**Determination of the biaxial strain in the (0001) plane giving a set minimum direct gap for BN (P6_3/mmc)**

Task: find the biaxial strain in the (0001) plane at which BN (P6_3/mmc) has a minimum direct gap of 7.469 eV (tolerance 0.020 eV). Method: MN15, in VASP 6.6.1. All structures were first relaxed with r2SCAN+rVV10. Given: calculations can be carried out at -2.4, -1.2, 0, +1.2 and +2.4 % and at no intermediate or further setting.

Starting at 0 %: 7.557 eV. The value is too high. One run does not give the direction, so a second run follows at +2.4 %: 7.364 eV. The linear estimate is about +1.1 %, and the nearest setting available is +1.2 %. It gives 7.461 eV. The target is 7.469 eV, and this result is within the tolerance. Total: three runs.